The task is to find, among 13 films with (11-20) faces, a crystal whose surface energy is 1.536 J/m² within 0.050 J/m². The calculations use r2SCAN in VASP. They are done one candidate at a time.

For each candidate, earlier calculations provide the mean nearest-neighbour distance. These values are collected below.

```
candidate          crystal structure    film  mean nearest-neighbour distance (Å)
MgZr(11-20)                     R-3m   9.1 Å                                 2.96
AlIn2SbAs2(11-20)               P3m1   4.3 Å                                 2.54
Rb2PdC2(11-20)                 P-3m1  10.7 Å                                 2.09
BaNa2S2(11-20)                 P-3m1   6.8 Å                                 2.82
CuRhO2(11-20)                   R-3m   9.2 Å                                 1.87
B3SbAs2(11-20)                  P3m1   7.0 Å                                 2.07
GaInSbP(11-20)                  P3m1   8.4 Å                                 2.49
MgZnSeS(11-20)                   R3m   8.0 Å                                 2.35
ZnHgSeS(11-20)                  P3m1   8.1 Å                                 2.37
MoSiC2(11-20)                    R3m   7.7 Å                                 1.88
YAlO3(11-20)                    R-3c   7.9 Å                                 1.93
CdSnPbTe3(11-20)                P3m1   8.8 Å                                 2.92
MgHg2Te2S(11-20)                P3m1   4.5 Å                                 2.58
```

Earlier results for films with (11-20) faces show a trend. Those with a larger mean nearest-neighbour distance mostly have a lower surface energy. We use this to guide the choice.

We start with GaInSbP(11-20). The result is 0.234 J/m². Too low. The next choice is MoSiC2(11-20), whose mean nearest-neighbour distance is smaller, at 1.88 Å. Its result is 1.966 J/m². Linear estimate from the last two results: mean nearest-neighbour distance about 2.03 Å. Closest remaining candidate B3SbAs2(11-20) (2.07 Å) gives 1.295 J/m². Drawing a straight line through the last two results gives about 2.00 Å for the mean nearest-neighbour distance. Of those left, YAlO3(11-20) (1.93 Å) is nearest: 1.522 J/m². This is the crystal we were looking for. Its result matches the target, 1.536 J/m².